Which of the films with (110) faces has the ionisation energy we want

Which of these 8 films with (110) faces has an ionisation energy of 7.2 eV, within 0.1 eV? We find out by calculating ionisation energy for one candidate after another with PBEsol in Quantum ESPRESSO 7.5.

Let's start from what we have: the band gap of every candidate, known from earlier calculations.

| candidate | crystal structure | film | band gap (eV) |
|---|---|---|---|
| CsCl(110) | CsCl type | 11.5 Å | 4.5 |
| LiF(110) | rock salt | 21.3 Å | 6.2 |
| CaCl2(110) | fluorite | 4.7 Å | 4.8 |
| HgS(110) | zinc blende | 6.2 Å | 0.8 |
| Pb5Se4S(110) | I4/mmm | 9.1 Å | 0.7 |
| Mg3Te2S(110) | – | 12 Å, S at the surface | 0.6 |
| Cs2TiBr2Cl4(110) | Imm2 | 18.0 Å | 1.7 |
| MgO(110) | rock salt | 6.0 Å | 2.0 |

Here's a helpful pattern: among films with (110) faces, the band gap and the ionisation energy tend to rise together. A larger band gap mostly means a higher ionisation energy. Starting with HgS(110), the result is 5.5 eV. Too low. Next is CsCl(110), whose band gap is larger at 4.5 eV, and it gives 5.5 eV. This is too low. A crystal with a larger band gap is next. This is LiF(110), with a band gap of 6.2 eV. It gives 7.2 eV. That matches the target of 7.2 eV within the tolerance, so this crystal is the one we wanted.